## Crystals of three elements with a specified band gap

Among 9 crystals of three elements, a crystal is sought whose band gap is 0.478 eV ± 0.100 eV. Candidates are calculated one by one with PBE in the unnamed plane-wave code. Known formation energy of the candidates (earlier calculations):

| candidate | structure | formation energy (eV/atom) |
|---|---|---|
| ZrHf3N2 | Immm | -1.2067 |
| HfTi2N3 | P2_1/m | -1.6753 |
| SrMn2O4 | I4_1/a | -2.0821 |
| Si3SnO8 | Immm | -2.2232 |
| GaIn2Sb3 | Cm | -0.1122 |
| Si3Ge3N8 | Cc | -0.5230 |
| MgGeO3 | C2/m | -2.1106 |
| Hg4TeSe3 | P-43m | -0.1955 |
| GaAlSb2 | Pmn2_1 | -0.1649 |

For crystals of three elements, earlier results indicate that the band gap is mostly smaller where the formation energy is higher. The search uses this as a guide. MgGeO3 is calculated first. Its band gap is 2.715 eV. The value is above the target, which calls for a higher formation energy. Si3Ge3N8, at -0.5230 eV/atom, gives 3.076 eV. Deviation: the result for Si3Ge3N8 lies further from the target, although its formation energy suggested otherwise. The formation energy is not decisive by itself. The search is continued. Since the value lies above the target, GaIn2Sb3 is chosen for its higher formation energy of -0.1122 eV/atom. It yields 0.000 eV. From a straight line through the two latest results, the formation energy sought is about -0.1760 eV/atom, so GaAlSb2, whose formation energy of -0.1649 eV/atom is nearest among those remaining, is calculated next. It gives 0.452 eV. This is the crystal sought. The search is complete after four runs.